## Crystals of space group P4mm that contain selenium: screening by density

The aim is to identify, among 16 crystals of space group P4mm that contain selenium, a crystal with a density within 0.20 g/cm³ of 7.68 g/cm³. The density is obtained with PBEsol in GPAW 26.7.0 for a single candidate at a time. Each candidate is listed below with its mean atomic mass, a quantity already known:

| candidate | mean atomic mass (u) |
|---|---|
| GaAuTeSe | 118.32 |
| LiBiSe2 | 93.47 |
| SrHfSe3 | 100.60 |
| Na2Ag2TeSe | 78.05 |
| GaInTeSe | 97.78 |
| Ta3SbSe10 | 103.88 |
| Na2Zn2SeC | 44.62 |
| Rb2Li2SeS | 49.31 |
| ZrHfSi2SeS | 72.82 |
| InAuTeSe | 129.59 |
| Na2Zn2SiSe | 47.30 |
| GeSnTeSe | 99.48 |
| Sr2Cu2SeOF2 | 54.41 |
| Ca2TeSe | 71.68 |
| Na2Au2TeSe | 107.75 |
| NaLiCu2Se2 | 52.49 |

Earlier results for crystals of space group P4mm that contain selenium show that those with a higher mean atomic mass mostly have a higher density. This guides the choice of candidates. ZrHfSi2SeS is calculated first and gives 7.04 g/cm³. As the result falls short of the target, the next candidate should have a higher mean atomic mass. Na2Ag2TeSe, with 78.05 u, gives 5.65 g/cm³. The calculation for Na2Ag2TeSe does not follow the rule of thumb, as the result moves away from the target. Other factors besides the mean atomic mass are evidently involved, and further candidates are considered. A higher mean atomic mass is called for, as the last value was too low. For Na2Au2TeSe, with a mean atomic mass of 107.75 u, the calculation gives 7.82 g/cm³. The search thus ends with this crystal, whose value matches the target of 7.68 g/cm³ within the tolerance.